I am looking for the biaxial strain in the (0001) plane at which the band gap of AlBN2 (R3m) comes to 2.931 eV (within 0.010 eV), using WC in Quantum ESPRESSO 7.5. The crystal structures used here had already been relaxed with r2SCAN before I ran these calculations. For this question I am limited to the settings -2, -1, 0, +1 and +2 %, and I cannot place runs between them.

I started at 0 %, which gives 3.097 eV. The result lies above the target. To find out which way to go, I added a run at -1 %, with a result of 3.025 eV.

The linear estimate from the last two runs is about -2.3 %. At -2 %, the nearest setting I can use, the result is 2.933 eV. Since this is within the tolerance, no further runs were needed.